The task is to find the volume per atom at which the band gap of GeSe (rock salt) reaches 0.09 eV, within 0.02 eV. We answer it with PBE+D3(BJ) calculations in the unnamed code. Here the available settings are 19.816, 21.776, 22.151 and 22.431 Å³, and results exist for no others.

A first calculation at 21.776 Å³ yields 0.19 eV. This is too high, and with a single run it is not clear which way to go, so a second run is made at 22.431 Å³. It gives 0.09 eV. That is close enough to the target, and the search is complete after two runs.